Finding the strain along [11-20] under uniaxial stress that gives GaP (wurtzite) a chosen volume per atom

We want the volume per atom of GaP (wurtzite) to come to 20.339 Å³, within 0.020 Å³, and ask which strain along [11-20] under uniaxial stress achieves this. The answer comes from PET-OMAD-S calculations in UPET. The choice is restricted to -1.2, 0, +1.2 and +2.4 %, since these are the only settings at which a run can be made.

At 0 %, the starting point, the result is 20.104 Å³. So far the value is too low. Physics gives a clear hint here: stretching a crystal usually gives it more volume. Following that hint, we move to +2.4 % and obtain 20.339 Å³. That is close enough to the target of 20.339 Å³, so we stop.